## Finding the biaxial strain in the (0001) plane that gives Al4C3 (R-3m) a chosen lattice thermal conductivity at 300 K

The lattice thermal conductivity at 300 K of Al4C3 (R-3m) is to reach 29.5 W/(m K) within 0.6 W/(m K). The biaxial strain in the (0001) plane needed is found by calculations with PBEsol in VASP 6.6.1. Of all settings, only -2.4, -1.6, -0.8 and 0 % can be used for runs.

The first run, at 0 %, gives 25.4 W/(m K).

−1.6 % is tried next, as the first run, made at the outermost setting, came out too low and left settings on one side only. Result: 31.5 W/(m K).

A straight line through the last two runs reaches the target at about −1.08 %. The nearest available setting, −0.8 %, gives 28.3 W/(m K).

Search ended without a match. Results for the adjacent settings −1.6 % and −0.8 % enclose 29.5 W/(m K) but are outside tolerance. −0.8 % comes closest with 28.3 W/(m K), and a straight line between the two crosses the target near −1.10 %.